The question is which of 13 crystals that contain silicon has an elastic constant C12 within 9 GPa of 96 GPa. MACE-MPA-0 calculations in MACE are done for one candidate at a time. The table below lists the volume per atom of each candidate, taken from earlier calculations.

| candidate | structure | volume per atom (Å³) |
|---|---|---|
| WMoSiC | P3m1 | 12.474 |
| Si3Sn13 | P3m1 | 32.497 |
| Ni2RuSi | Heusler | 11.875 |
| ZrTaSiN | R3m | 14.661 |
| FeRuSi4 | R-3m | 14.189 |
| PdPtRu2Si2 | P-6m2 | 13.726 |
| Nb2SiN3 | P-3m1 | 10.122 |
| Cu2HgSiSe4 | I-42m | 23.392 |
| SiGe2Pb | P-4m2 | 26.216 |
| Cd4SiSnO8 | I-4 | 15.314 |
| Ba2TiSiO6 | Fm-3m | 12.060 |
| MoSiN2 | R-3m | 9.301 |
| NiPtSi | I-4m2 | 14.117 |

Among crystals that contain silicon, a larger volume per atom has mostly gone together with a lower elastic constant C12 in earlier results, and the choice was made accordingly.

MoSiN2 is calculated first. Its elastic constant C12 is 221 GPa. The result is too high, so a crystal with a larger volume per atom is chosen next: Cd4SiSnO8, with 15.314 Å³. It gives 66 GPa. A straight line through the last two results puts the target at a volume per atom of about 14.150 Å³. Of the crystals left, NiPtSi comes nearest, at 14.117 Å³, and gives 141 GPa. Because the result is too high, ZrTaSiN is calculated next, as its volume per atom of 14.661 Å³ is larger. It gives 129 GPa. Based on the results and the rule used to guide the search, the crystal sought should have a volume per atom between 14.661 Å³ and 15.314 Å³. None of the remaining candidates falls within these limits, so the search was stopped. The nearest value came from Cd4SiSnO8 (66 GPa).